In this example, the pressure is sought at which the lattice parameter a of Nb2SnO6 (P-3m1) reaches 3.6014 Å, within 0.0020 Å. The question is answered by calculations with PET-MAD-S 1.6 in UPET 0.3.1. It should be kept in mind that runs are possible at 0, 2, 4 and 6 GPa and at no other settings.

First, the calculation is run at 0 GPa, giving 3.6238 Å. The result obtained so far is too high. This can be corrected by using the fact that pressure usually shortens the lattice parameters. On that basis 4 GPa is chosen, giving 3.6026 Å. The result is close enough to the target, 3.6014 Å, and no further runs are needed. In total, two runs were made.